We look for the pressure at which InFeAgPd (F-43m) has a maximum atomic spin moment of 2.988 μB, within 0.004 μB. The runs use PBEsol in Quantum ESPRESSO. The available settings are 0, 2, 4 and 8 GPa. No other settings can be run.

The first run, at 0 GPa, gives 3.074 μB.

After a first run at the end of the range that came out too high, only one direction is left. 4 GPa gives 3.029 μB.

A straight line through the last two points gives about 7.6 GPa. The nearest available setting is 8 GPa. It yields 2.988 μB.

That matches 2.988 μB within the tolerance, and the search is done.